# The mean nearest-neighbour distance of Ni2SiGe (P2_1/m) as a function of thickness of a film with (010) faces

At what thickness of a film with (010) faces is the mean nearest-neighbour distance of Ni2SiGe (P2_1/m) equal to 2.2956 Å, within 0.0020 Å? We settle this with MACE-MPA-0 calculations in MACE 0.3.16. Keep in mind that the runs are limited to 3.4, 5.1, 6.8 and 8.5 Å.

We start at 3.4 Å and get 2.2621 Å. We started at the edge of the range and landed too low. From here the search can only go one way, so we try 5.1 Å. This gives 2.2871 Å. Still short of the target, so we push on to 6.8 Å, which gives 2.2897 Å. The direction was right, but we are not there yet. At 8.5 Å, further on, we get 2.2954 Å. This is within the tolerance, and no further runs are needed.

The table below lists all the runs described above, in the order they were made.

\begin{tabular}{lr}
\hline
thickness (Å) & mean nearest-neighbour distance (Å) \\
\hline
3.4 & 2.2621 \\
5.1 & 2.2871 \\
6.8 & 2.2897 \\
8.5 & 2.2954 \\
\hline
\end{tabular}